Goal: find which of 17 films that contain gallium has an electron affinity of 5.07 eV, within 0.06 eV. We calculate the electron affinity one candidate at a time with LDA in GPAW. The crystal structures were relaxed beforehand with PBE. For a start, here is the band gap of each candidate from earlier calculations.

```
candidate	crystal structure	film	band gap (eV)
GaAlP2(11-20)	P3m1	9.7 Å	1.60
AlGaInAs3(11-20)	P3m1	6.2 Å	0.46
GaInAsN(11-20)	P3m1	5.7 Å	0.34
Ga5As3P2(110)	–	10 Å, P at the surface	0.79
Ga3As2N(100)	Imm2	5.7 Å	0.66
AlGaO3(0001)	R-3	8.9 Å	3.43
GaInAsP(11-20)	R3m	6.2 Å	0.54
GaInSbP(11-20)	R3m	4.3 Å	1.52
GaIn2AsP2(100)	Imm2	4.2 Å	1.77
GaInP2(11-20)	R3m	6.1 Å	0.55
AlGaPN(11-20)	P3m1	5.3 Å	0.88
AlGaSbP(11-20)	R3m	8.3 Å	0.94
AlGa2P3(11-20)	P3m1	7.8 Å	1.25
CaGa2Sb2(11-20)	R-3m	4.4 Å	0.80
AlGa2As3(010)	Imm2	12.2 Å	0.91
Al2Ga3As3P2(100)	Imm2	6.0 Å	0.40
AlGa3AsP3(010)	Cm	9.8 Å	0.91
```

For films that contain gallium, past results show band gap and electron affinity mostly moving in opposite directions: a larger band gap, a smaller electron affinity. That steers the search. AlGaPN(11-20) goes first and gives 4.78 eV. That falls short. Trying a smaller band gap with AlGaInAs3(11-20) (0.46 eV) gives 4.80 eV. Below target. Next is GaInAsN(11-20), with a smaller band gap (0.34 eV). Result: 5.05 eV. So this crystal is the one the search was after. Done after three runs.